Using PBEsol in VASP, I searched for the strain along [001] under uniaxial stress at which the volume per atom of PbSe (rock salt) equals 29.13 Å³, within a tolerance of 0.06 Å³. The calculations can only be carried out at 0, +1.2, +2.4 and +3.6 %, so the answer is limited to these settings.

The first run, at 0 %, gave 28.42 Å³.

With the result too low, I relied on the fact that stretching a crystal usually gives it more volume. That points towards +2.4 %, which gave 29.00 Å³.

The value moved toward the target without reaching it. Continuing in the same direction, the run at +3.6 % gave 29.28 Å³.

Neither +2.4 % nor +3.6 % gives a result within the tolerance, although these two settings are neighbours and their results lie on either side of 29.13 Å³. Of the two, +2.4 % comes closest with 29.00 Å³. Interpolating linearly between them would put 29.13 Å³ at about +3.0 %.